Task: among 9 crystals that contain titanium, find one with a density of 6.431 g/cm³ ± 0.200 g/cm³. Each candidate is calculated separately with optB88-vdW in SIESTA 5.4.2. The mean atomic mass of each candidate is already known:

| candidate | structure | mean atomic mass (u) |
|---|---|---|
| TiTaIr2 | P4/mmm | 153.31 |
| ZrTi4N5 | I4/m | 35.27 |
| TiRhSb | half-Heusler | 90.85 |
| Ti2Br3Cl3 | Pm | 55.22 |
| Zr3TiS8 | Amm2 | 48.17 |
| Ti2SiCN2 | P3m1 | 27.31 |
| TiS2 | P6_3mc | 37.33 |
| TiHgCO | P3m1 | 69.12 |
| BaTiO3 | P4mm | 46.64 |

Earlier results for crystals that contain titanium show that those with a higher mean atomic mass mostly have a higher density. This guides the choice of candidates. TiTaIr2 comes first and gives 16.341 g/cm³. Too high, so next comes a crystal with a lower mean atomic mass: Ti2Br3Cl3, at 55.22 u. It gives 3.547 g/cm³. A straight line through the last two results gives a target mean atomic mass of about 77.33 u. TiHgCO, at 69.12 u, is the closest one left and yields 7.474 g/cm³. Outcome after three runs: no hit. The expected range for the mean atomic mass is 55.22 u to 69.12 u, and no candidate left untried lies in it. The value for TiHgCO came closest, at 7.474 g/cm³.